Question: at which biaxial strain in the (0001) plane does the strain normal to the plane of TaNbN2 (P-3m1) reach −1.28 %, within 0.10 %? We answer it with calculations using PBE in VASP. The available settings are -2.4, -1.2, +1.2 and +2.4 %. There are no runs at any other setting.

The first run is at −1.2 % and gives 0.62 %.

The value so far is too high. Since a crystal that is stretched in a plane usually gets thinner across it, the next setting to try is +1.2 %, on the side that this points to. It gives −0.63 %.

On a straight line through the last two results, the target sits at about +2.4 %. At +2.4 %, the nearest setting, we get −1.27 %.

Inside the tolerance. The search finishes after three runs.